### Searching among crystals that contain lead for a crystal with a prescribed refractive index

In this protocol the refractive index of 12 crystals that contain lead is calculated one crystal after the other with PBEsol in VASP until one of them reaches 2.10 within 0.02.

For each candidate, the band gap is already known from previous calculations, as the table shows.

```
candidate          band gap (eV)
Nb2PbO6 (P-31m)             2.02
PbZrO3 (R3m)                3.01
BaPb3O4 (I4mm)              1.87
WMoPb2O8 (I-4)              2.72
ZnPb2O3 (C2/m)              1.79
PbSO3 (P2_1/m)              3.27
SrTi2PbO6 (I-42m)           1.86
TaAlPb2O6 (Fm-3m)           2.62
SrW2PbO8 (I-4)              3.41
Sr3PbS4 (Pm-3m)             1.35
TiSnPb2O6 (R3m)             2.57
MgTi2PbO6 (I4mm)            2.02
```

The choice of candidate follows a trend seen in earlier results for crystals that contain lead: where the band gap is larger, the refractive index is mostly lower.

The first candidate is Nb2PbO6, for which the refractive index comes out as 2.40.

To bring the value down toward the target, a crystal with a larger band gap is chosen next: PbZrO3, at 3.01 eV, which gives 2.45.

The result for PbZrO3 moved away from the target, contrary to the rule of thumb, so the band gap is evidently not the only factor. The search continues nonetheless. Since the result lies above the target, we turn to a crystal with a larger band gap, namely SrW2PbO8 at 3.41 eV. It gives 2.09.

The crystal therefore matches the target within the tolerance and is the one the search was looking for.